Exercise: at which strain along [001] under uniaxial stress does the uniaxial stress of In2Au (antifluorite) reach 0.41 GPa, within 0.04 GPa? Calculations with PBE+D3(BJ) in CP2K answer this. The available settings are limited to -1, -0.5, +0.5 and +1 %.

Start at +0.5 %: the result is 0.20 GPa. So far the result is too low, and more stretching needs more tensile stress. This points to +1 %, which gives 0.41 GPa. This lies within the tolerance, so the search ends after two runs.